Which of 12 crystals of space group P-4m2 reaches a volume per atom of 21.37 Å³ within 0.60 Å³? I address this with PBE calculations in VASP 6.6.1, one candidate after another. For guidance, the table below gives the known mean atomic mass of each candidate.

| candidate | mean atomic mass (u) |
|---|---|
| Al3BN2 | 20 |
| CaZr2N2 | 50 |
| Si7B | 26 |
| TaW2Ge3 | 128 |
| Zn3BeTe4 | 89 |
| Mg5CdTe6 | 83 |
| Si3B5 | 17 |
| TiMnS2 | 42 |
| NbIn2S3 | 70 |
| Al3InSb4 | 85 |
| ZrSi3O8 | 25 |
| SbAsF2 | 59 |

Earlier results for crystals of space group P-4m2 show that those with a higher mean atomic mass mostly have a larger volume per atom. I use this trend to guide the choice of the next candidate.

1. The first candidate is Al3InSb4, for which I obtain 31.68 Å³.
2. The value lies above the target, so I select Si7B, with a lower mean atomic mass of 26 u. I find 18.39 Å³.
3. Following a straight line through the last two results, the target should lie near a mean atomic mass of 39 u. The closest remaining candidate, TiMnS2 at 42 u, gives 20.44 Å³.
4. The last two results, joined by a straight line, place the target at a mean atomic mass of roughly 49 u. I take CaZr2N2, whose mean atomic mass of 50 u is closest, and obtain 20.18 Å³.
5. Contrary to the rule of thumb, CaZr2N2 lies further from the target, which shows that the mean atomic mass alone does not decide the outcome. Since the value is too low, the next candidate should have a higher mean atomic mass. I take SbAsF2 (59 u), which yields 18.04 Å³.
6. Against expectation, SbAsF2 moves the result away from the target. The mean atomic mass clearly does not tell the whole story. With the result below the target, I move to NbIn2S3, whose mean atomic mass of 70 u is higher. The calculation gives 21.28 Å³.

This crystal matches the target of 21.37 Å³ within the tolerance, so it is the one I was looking for. The search took six runs.